Among 15 crystals that contain indium, one with a Fermi velocity of 6.240 ×10⁵ m/s within 0.300 ×10⁵ m/s is sought. Candidates are calculated one after another using LDA in GPAW. Before these calculations, the structures had been relaxed using PBE. The candidates and their previously known mean atomic mass are as follows.

| candidate | structure | mean atomic mass (u) |
|---|---|---|
| InAg3 | P-6m2 | 110 |
| TiAlInCu | P4mm | 63 |
| InAu | P4/mmm | 156 |
| InAgTeO | P3m1 | 92 |
| InNiCuPd | F-43m | 86 |
| GaInTeSe | P4/mmm | 98 |
| AlInSbN | P3m1 | 69 |
| ZnInNiSn | P3m1 | 89 |
| ZnInNiSb | P3m1 | 90 |
| InBi | P4/nmm | 162 |
| InP | NiAs type | 73 |
| ScIn3 | Cu3Au type | 97 |
| In2Bi | P6/mmm | 146 |
| GaInAsN | P3m1 | 68 |
| AlInCoCu | P4mm | 66 |

Earlier calculations on crystals that contain indium indicate that mean atomic mass and Fermi velocity mostly rise together: a higher mean atomic mass usually accompanies a higher Fermi velocity. The candidates are chosen accordingly.

In2Bi is taken first and gives 9.105 ×10⁵ m/s. Since the result is too high, InAg3 is chosen next for its lower mean atomic mass (110 u). Its calculation yields 11.185 ×10⁵ m/s. Against the expected trend, InAg3 gives a result further from the target. The mean atomic mass is evidently not the only factor, and the search goes on. Since the result is too high, TiAlInCu is chosen next for its lower mean atomic mass (63 u). Its calculation yields 3.201 ×10⁵ m/s. Following a straight line through the two most recent results leads to a mean atomic mass near 81 u. The next candidate is therefore InNiCuPd, at 86 u, giving 5.998 ×10⁵ m/s. The result matches the target of 6.240 ×10⁵ m/s within the tolerance, so this is the crystal that was looked for.